### Choosing one of the crystals of space group P3m1 that contain selenium by its band gap

In this part I wanted to find out which of 11 crystals of space group P3m1 that contain selenium has a band gap of 1.995 eV, within 0.080 eV. I calculated the band gap for one candidate at a time with vdW-DF-cx in SIESTA.

The candidates and their known mean atomic mass are given in the following table.

| candidate | mean atomic mass (u) |
|---|---|
| SnSeS | 76.58 |
| W2Se3S | 106.11 |
| BiAsSe2 | 110.46 |
| ZnCdSe2 | 83.93 |
| Mg5CdSe6 | 58.98 |
| WMo2Te4Se2 | 116.01 |
| TiPd4Te6Se4 | 103.67 |
| TaMo2Te4Se2 | 115.69 |
| Mg4Te3Se | 69.87 |
| Zn5CdSe6 | 76.09 |
| Hf3Se2S4 | 91.29 |

For crystals of space group P3m1 that contain selenium, earlier results suggest that the band gap is mostly smaller when the mean atomic mass is higher. I used this rule to pick candidates. I began the search with TaMo2Te4Se2 and obtained 0.000 eV. Since the result was below the target, I moved to a lower mean atomic mass and tried Mg5CdSe6 (58.98 u), which gave 1.950 eV. This crystal is the one I was looking for, so the search ended there.